The task is to find, among 11 point defects in crystals that contain selenium, a crystal whose change in volume per atom is −0.5 %, within 0.1 %. Each candidate is calculated in turn with rev-vdW-DF2 as implemented in VASP. The table below lists the distance to the site's neighbours of the candidates, as obtained in earlier calculations.

| candidate | crystal structure | defect | mean distance to neighbours (Å) |
|---|---|---|---|
| Nb2WMoSe8 | Pmm2 | Cl-doped, cell of 24 atoms | 2.57 |
| Sb2TeSe2 | R3m | 14.3% Bi | 3.04 |
| WMoTe2Se2 | P-6m2 | In-doped, cell of 24 atoms | 2.96 |
| MoSeS | P-6m2 | As-doped, +2% biaxial strain in the (0001) plane, cell of 24 atoms | 2.53 |
| W4TeSe6S | P3m1 | Br-doped, cell of 48 atoms | 2.65 |
| CrPtSe4 | P-3m1 | Sb-doped, cell of 24 atoms | 2.76 |
| MoTeSe | P-6m2 | Al-doped, cell of 24 atoms | 2.59 |
| InSe | R3m | Si-doped, cell of 28 atoms | 2.57 |
| ZrVSe2S2 | P-3m1 | 12.5% As | 2.51 |
| WMo3Te4Se4 | P-6m2 | 8.33% Bi | 2.85 |
| Hf2SeS3 | P3m1 | As-doped, cell of 24 atoms | 2.69 |

Earlier results for point defects in crystals that contain selenium show that those with a larger distance to the site's neighbours mostly have a larger change in volume per atom. This tendency guides the choice among the candidates.

A first calculation for In-doped WMoTe2Se2 yields 4.4 %. This is too high, so a crystal with a smaller distance to the site's neighbours comes next: ZrVSe2S2 with 12.5% As, whose distance to the site's neighbours is 2.51 Å. It gives −1.6 %. From the last two results, a linear estimate suggests a distance to the site's neighbours of about 2.59 Å. We therefore calculate Al-doped MoTeSe, whose distance to the site's neighbours of 2.59 Å is the closest left, and obtain 0.2 %. The value exceeds the target, so we turn to a smaller distance to the site's neighbours and calculate As-doped MoSeS (2.53 Å), which yields −1.3 %. With the result below the target, we continue with Cl-doped Nb2WMoSe8, whose distance to the site's neighbours is larger at 2.57 Å. It gives −0.5 %. With this result, the crystal sought has been found, after five runs in total.